### Selecting from crystals that contain phosphorus by their minimum direct gaps

Calculations with G0W0@LDA, carried out in ABINIT for one candidate after another, are used to find which of 9 crystals that contain phosphorus has a minimum direct gap of 1.2 eV within 0.1 eV. Before these calculations, all structures were relaxed with r2SCAN. Each candidate's mean atomic mass is known beforehand and appears in the table below.

```json
[
  {"candidate": "B2PN (P-4m2)", "mean atomic mass (u)": 16.65},
  {"candidate": "GaAlP2 (P-4m2)", "mean atomic mass (u)": 39.66},
  {"candidate": "InP (wurtzite)", "mean atomic mass (u)": 72.90},
  {"candidate": "AlIn2AsP2 (P3m1)", "mean atomic mass (u)": 65.58},
  {"candidate": "AlP (wurtzite)", "mean atomic mass (u)": 28.98},
  {"candidate": "Ba2TlPCl2 (P-6m2)", "mean atomic mass (u)": 96.82},
  {"candidate": "AlP (zinc blende)", "mean atomic mass (u)": 28.98},
  {"candidate": "GaBP2 (P-4m2)", "mean atomic mass (u)": 35.62},
  {"candidate": "InP (zinc blende)", "mean atomic mass (u)": 72.90}
]
```

For crystals that contain phosphorus, earlier results link a higher mean atomic mass to a smaller minimum direct gap in most cases. The choice of the next candidate follows this rule.

Calculated first, B2PN has a minimum direct gap of 1.6 eV.

This is too high, so a crystal with a higher mean atomic mass comes next: AlP (wurtzite), with 28.98 u. It gives 3.2 eV.

The result for AlP (wurtzite) moved away from the target, against the rule of thumb, so the mean atomic mass is evidently not all that counts. The search therefore continues. With the last value too high, InP (wurtzite) is taken next, as its mean atomic mass (72.90 u) is higher. The calculation yields 1.2 eV.

The crystal sought is therefore this one, found within the tolerance of the target after three runs.